PBEsol calculations in VASP 6.6.1 locate the pressure that gives NaH (rock salt) a transverse speed of sound of 3.76 km/s, within 0.02 km/s. We can run calculations only at 0, 3, 6 and 12 GPa.

The first run, at 6 GPa, gives 4.07 km/s.

Too high. Since one point does not fix the direction, a second run at 0 GPa follows and yields 3.76 km/s. This lies within the tolerance around the target of 3.76 km/s, so the search stops after two runs.